# Which crystal to pick among crystals that contain selenium for a target band gap

We looked for a crystal among 11 crystals that contain selenium whose band gap is 1.279 eV, within 0.100 eV, calculating one candidate at a time using LAK in VASP. The crystal structures were relaxed beforehand with PBEsol, a different method from the one used for the values here.

We already know the mean atomic mass for all candidates, as shown below.

| candidate | mean atomic mass (u) |
|---|---|
| ZnCdHgSe3 (Imm2) | 102.55 |
| Li6Sb2Se3S3 (P1) | 44.16 |
| ZnPbSeS (P3m1) | 95.90 |
| Hg2SeS (P3m1) | 128.05 |
| BaSeS3 (P2_1/m) | 62.50 |
| MnSe2 (Pnma) | 70.96 |
| Cd5HgSeS5 (P3m1) | 83.49 |
| Zn4SeS3 (P-43m) | 54.58 |
| MgZnHg2Se4 (C2) | 100.84 |
| Sn3TeSe2 (Immm) | 106.95 |
| ZrSnSe4 (P-4m2) | 87.64 |

Within crystals that contain selenium, the mean atomic mass and the band gap have mostly moved in opposite directions in earlier results: a higher mean atomic mass, a smaller band gap. That helps decide where to look.

A first calculation for ZrSnSe4 yields a band gap of 0.000 eV. That is too low, so a crystal with a lower mean atomic mass comes next: Zn4SeS3, with a mean atomic mass of 54.58 u. It gives 2.966 eV. A straight-line estimate through the last two results lands at a mean atomic mass of about 73.38 u. Since MnSe2, at 70.96 u, is closest among the rest, it was run next and gave 0.000 eV. A linear estimate from the last two results points to a mean atomic mass near 63.90 u. The closest remaining candidate is BaSeS3, at 62.50 u, which yields 1.477 eV. No match found. The guiding rule and the data gathered point to a mean atomic mass from 62.50 u to 70.96 u, and none of the remaining candidates has one in that interval. Closest so far: BaSeS3, with 1.477 eV.